# Finding the biaxial strain in the (0001) plane at which HfSe2 (CdI2 type) reaches a target mean nearest-neighbour distance

At which biaxial strain in the (0001) plane the mean nearest-neighbour distance of HfSe2 (CdI2 type) comes to 2.680 Å, within 0.001 Å, is settled here by calculations with rev-vdW-DF2 in VASP. Only the settings -0.75, 0, +0.75 and +1.5 % were available for the runs.

A first run is made at 0 % and gives 2.674 Å.
It is known that stretching a crystal usually moves its atoms apart. With the present value too low, the next run therefore uses +0.75 %, which yields 2.680 Å.
Here the tolerance is met, and the search stops after two runs in total.